## A target longitudinal speed of sound among crystals of space group I4_1md

The question is which of 12 crystals of space group I4_1md has a longitudinal speed of sound of 6.2 km/s, within 0.2 km/s. The longitudinal speed of sound is calculated with PBEsol in Quantum ESPRESSO 7.5, one candidate at a time. Previously calculated values of the volume per atom are shown below. Each row is one candidate.

```
candidate  volume per atom (Å³)
NbN                      10.653
NbP                      15.544
SiGeO4                    8.641
LaAlSi                   22.209
LaAlGe                   22.805
RuSiO4                    9.082
NbAs                     17.195
TaAs                     17.075
TaP                      15.422
GeSnO4                   10.830
HfGeO4                   11.015
MgZnF4                   11.285
```

The choice of candidate relies on earlier results for crystals of space group I4_1md. In those results, the longitudinal speed of sound is mostly lower where the volume per atom is larger.

Candidate one is LaAlSi. Its calculated longitudinal speed of sound is 5.8 km/s. The result is below the target. The next candidate should have a smaller volume per atom. That is TaAs, at 17.075 Å³, which gives 5.2 km/s. This goes against the rule of thumb. TaAs moved the result away from the target. Factors other than the volume per atom play a part. Since the last value is too low, the next candidate is TaP, with a smaller volume per atom of 15.422 Å³. We obtain 5.9 km/s. The last result is too low. A smaller volume per atom should help, so MgZnF4 (11.285 Å³) is calculated. It gives 6.3 km/s. This crystal is the one that was searched for.